## The strain along [1-100] under uniaxial stress at which Ta2N (P-31m) attains a specified transverse strain

At which strain along [1-100] under uniaxial stress does the transverse strain of Ta2N (P-31m) reach -0.3 %, within 0.1 %? This is determined here through HSE12 calculations in the unnamed plane-wave code. The admissible settings are limited to -2.4, -1.2, +1.2 and +2.4 %.

Starting at +2.4 %, the value obtained is -0.6 %.

At this stage the result is too low. It is known that a crystal that is stretched in one direction usually shrinks across it. The search therefore moves to +1.2 %, where the value is -0.3 %. The search is complete after two runs: +1.2 % gives -0.3 %, meeting the target.